Calculations at the PBE level with CP2K 2026.2 were used to find the biaxial strain in the (0001) plane for which the minimum direct gap of GaInO3 (R-3) equals 1.88 eV to within 0.02 eV. Prior to these calculations, all structures were relaxed at the PBEsol level. Only the settings -2.4, -1.2, 0, +1.2 and +2.4 % could be sampled in the calculations.

The search was started at -2.4 %, where 1.96 eV was found.

The first run sat at the edge of the available settings and exceeded the target. The search therefore moved inward to 0 %, where the result was 1.88 eV.

This is within the tolerance, and the search was therefore ended.